Finding the share of Cd replaced by Mg that sets the lattice parameter c of ZnCd2S3 (I-4m2)

At which share of Cd replaced by Mg does the lattice parameter c of ZnCd2S3 (I-4m2) reach 16.865 Å, within 0.020 Å? Calculations with PBEsol in VASP answer this. The choice of setting is limited to 0, 25, 50, 75 and 100 %.

At 25 %, the first run gives 17.104 Å. This is above the target. With only one run, the direction is unclear. So we also run at 50 %. The result is 17.023 Å. A linear estimate from the last two runs gives about 99 %. The closest setting we can use is 100 %. The result is 16.744 Å. The last two runs give a straight line. It reaches the target at about 78 %. We run at 75 %, the nearest setting, and get 16.873 Å. That is close enough. The search took four runs.